Calculations with PBEsol in VASP were used to determine the share of Ba replaced by Sr for which BaLiP (P6_3/mmc) reaches a maximum zone-centre vibration frequency of 364 cm⁻¹, within 3 cm⁻¹. The available runs are restricted to 0, 25, 50, 75 and 100 %, and intermediate settings were not computed.

The first run, at 100 %, gives 420 cm⁻¹. With the first run at an extreme setting giving too high a value, there was only one way to go, and 75 % was run next, giving 419 cm⁻¹. The change was in the right direction but too small, and the next run, at 25 %, goes further. It gives 393 cm⁻¹. Since the value moved toward the target without reaching it, we went on to 0 %, which yields 365 cm⁻¹. The result falls within the tolerance, so no further runs are needed. In total the search took four runs.